The question addressed is which of 12 crystals that contain gallium has a minimum direct gap of 4.14 eV, within 0.09 eV. The minimum direct gap is calculated one candidate at a time with PBEsol in the unnamed code.

Below, the candidates are listed together with their formation energy, known from earlier calculations.

<table>
<tr><th>candidate</th><th>structure</th><th>formation energy (eV/atom)</th></tr>
<tr><td>ScGaN2</td><td>Pmmn</td><td>-1.08</td></tr>
<tr><td>GaInCdO4</td><td>Imma</td><td>-1.59</td></tr>
<tr><td>Ga3InP4</td><td>P3m1</td><td>-0.33</td></tr>
<tr><td>GaIn3P4</td><td>Amm2</td><td>-0.24</td></tr>
<tr><td>Al3Ga2InAs6</td><td>Pm</td><td>-0.34</td></tr>
<tr><td>Ga7BN8</td><td>Pm</td><td>-0.60</td></tr>
<tr><td>GaInO3</td><td>R3</td><td>-1.68</td></tr>
<tr><td>Sr2TaGaO6</td><td>I4/m</td><td>-2.86</td></tr>
<tr><td>GaAgO2</td><td>R-3m</td><td>-1.30</td></tr>
<tr><td>ScGa3O6</td><td>Cm</td><td>-2.28</td></tr>
<tr><td>Ga3In2N5</td><td>I-4m2</td><td>-0.30</td></tr>
<tr><td>AlGa2Au3O6</td><td>C2/m</td><td>-1.46</td></tr>
</table>

For crystals that contain gallium, it is known from earlier results that a higher formation energy mostly goes with a smaller minimum direct gap. Candidates are chosen with this in mind.

A first calculation was made for AlGa2Au3O6, giving 0.50 eV.

To bring the result up, a candidate with a lower formation energy is needed. The next calculation is for Sr2TaGaO6, with a formation energy of -2.86 eV/atom, and gives 4.16 eV.

With this result, the crystal sought is identified, and the search is stopped.